# Reaching a target volume per atom in Li2GeTeO6 (R3) by adjusting the biaxial strain in the (0001) plane

The question here is at which biaxial strain in the (0001) plane the volume per atom of Li2GeTeO6 (R3) reaches 9.6 Å³, within 0.1 Å³. We answer it with PET-OMat-S calculations in UPET 0.3.1. The available settings are limited to -1, 0, +1 and +2 %.

The first calculation is done at 0 %. It comes out at 9.8 Å³.

Our current value is too high, and stretching a crystal usually gives it more volume. The search therefore moves to −1 %, which gives 9.6 Å³. The result falls within the tolerance, so the search is finished after two runs.